# Biaxial strain in the (0001) plane needed for a given effective electron mass in WSe2 (P6_3/mmc)

Runs with GFN1-xTB in tblite are used to find the biaxial strain in the (0001) plane at which WSe2 (P6_3/mmc) reaches an effective electron mass of 0.485 mₑ. A deviation of up to 0.009 mₑ is accepted. We can run at -3, -2, -1 and 0 %. No other settings are possible.

A run at 0 % comes first. It gives 0.557 mₑ. The first run at an extreme setting gave a value that was too high. This leaves settings on one side only. We therefore try -1 %. The result is 0.509 mₑ. That step helped, but not enough. We go on to -3 %. There the value is 0.423 mₑ. The last two runs, joined by a straight line, hit the target near -1.6 %. The closest available setting is -2 %, which gives 0.464 mₑ. The search ends without a match. Settings -2 % and -1 % are neighbours, and 0.485 mₑ falls between their results. Neither lies within the tolerance. Closest is -2 %, which gives 0.464 mₑ. Interpolating between the two results gives about -1.5 %.